### Screening of crystals of space group R3m for a target elastic constant C33

This section searches 15 crystals of space group R3m for an elastic constant C33 of 189.3 GPa, within 6.0 GPa. Calculations are done individually with MACE 0.3.16, using MACE-MPA-0+D3(BJ).

Values of mean nearest-neighbour distance for each candidate, from earlier calculations, are listed below.

| candidate | mean nearest-neighbour distance (Å) |
|---|---|
| MnCdSe2 | 2.5604 |
| Sn4SeS7 | 2.5840 |
| LaYGeI2 | 3.0615 |
| In3TlCdAs4Se | 2.6407 |
| GePbAsP | 2.4555 |
| CuSiSbS | 2.2729 |
| SbAsTe2Se | 2.8844 |
| CuSiBiS | 2.3074 |
| Sc2Al2InN5 | 2.1550 |
| Al6GaP7 | 2.3552 |
| MgZn3CdTe5 | 2.6846 |
| NbAu3Te3Se | 2.5955 |
| Ga3BP4 | 2.2086 |
| CaZnO2 | 2.0507 |
| In2AsP | 2.5798 |

The selection uses a trend from earlier results for crystals of space group R3m: where the mean nearest-neighbour distance is larger, the elastic constant C33 is mostly lower. The search starts with Sc2Al2InN5, which gives 449.9 GPa. Above target. Next is SbAsTe2Se, with a larger mean nearest-neighbour distance (2.8844 Å). Result: 18.5 GPa. From a straight line through the two most recent results, the target lies at a mean nearest-neighbour distance of about 2.5956 Å. The next run is therefore NbAu3Te3Se (mean nearest-neighbour distance 2.5955 Å), giving 47.1 GPa. Too low. Moving to a smaller mean nearest-neighbour distance, the next run is Ga3BP4 (mean nearest-neighbour distance 2.2086 Å), with a result of 190.2 GPa. The result matches the target, which identifies this crystal as the one sought and ends the search.